## A search among crystals that contain sulfur for a given transverse speed of sound

Among 12 crystals that contain sulfur, one with a transverse speed of sound of 2.260 km/s, within 0.020 km/s, is sought. Calculations with PET-OMAD-S in UPET 0.3.1 are run one candidate at a time.

All candidates have a known mean atomic mass. The table gives these values.

```
candidate          mean atomic mass (u)
Cd4SeS3 (P-43m)                    78.1
RbNbS3 (Amm2)                      54.9
ZnHgS2 (P6_3mc)                    82.5
W2MoS8O (Cmmm)                     61.3
BeCd2Te2S (I-4m2)                  86.8
ZnHgSnSeS3 (P1)                    80.0
Li2Ga2SeS3 (Cm)                    41.1
AlGa2Ag3S6 (P31m)                  56.9
Mg3Cd2Se2S3 (R3m)                  55.2
Zn2Cd3Se2S3 (Cm)                   72.2
InCdAsS (R3m)                      83.6
K3NaAg8S6 (Cm)                     66.4
```

Among crystals that contain sulfur, a higher mean atomic mass mostly goes with a lower transverse speed of sound. This follows from earlier results and guides the search.

1. First, ZnHgS2 is calculated. The result is 1.922 km/s.
2. Too low. A crystal with a lower mean atomic mass is next. Zn2Cd3Se2S3 has 72.2 u and gives 2.035 km/s.
3. By a linear estimate, the target needs a mean atomic mass of about 51.7 u. Among the remaining crystals, RbNbS3 is closest at 54.9 u. Its result is 2.233 km/s.
4. The value falls short of the target. Li2Ga2SeS3, whose mean atomic mass is lower at 41.1 u, is calculated next. It gives 2.253 km/s.

This crystal is the one we looked for. The search ends here.